### BaTiO3 (cubic perovskite): shear strain between [001] and [110] needed for a given band gap

Looking for the shear strain between [001] and [110] that gives BaTiO3 (cubic perovskite) a band gap of 1.604 eV (within 0.007 eV). Using PBE in CP2K 2026.2. Settings are limited to 0, +1.2, +2.4 and +3.6 %. Other values cannot be run.

At 0 % the value is 1.648 eV.

Too high at the first run, which sat at the edge of the settings. So we can only go one way. The next run uses +2.4 %. Result: 1.584 eV.

A line through the last two points hits the target near +1.6 %. Closest option is +1.2 %. Got 1.617 eV.

+1.2 % and +2.4 % are neighbours, and the target of 1.604 eV falls between their results. Neither is close enough. The search ends without a match. Best is +1.2 %, at 1.617 eV. Linear interpolation gives about +1.7 % for the target.